The share of Br replaced by Cl that brings the lattice parameter a of Sc2PBr3 (P4/mmm) to 5.367 Å ± 0.001 Å is sought, using PBE in VASP 6.6.1. Permitted settings for the runs are 0, 33.3, 66.7 and 100 %. Intermediate values are not available.

A first calculation at 100 % yields 5.240 Å. The opening run at the end of the available range fell short of the target. With one side excluded, 33.3 % is tried next. It gives 5.370 Å. The runs at 33.3 % and 100 % bracket the target. At 66.7 %, between them, the result is 5.365 Å. Look at 33.3 % and 66.7 %. No other setting lies between them. The target of 5.367 Å falls between their results. But both results miss the tolerance. So the search ends with 66.7 % as the closest, at 5.365 Å. Drawing a straight line between the two results gives about 53 %.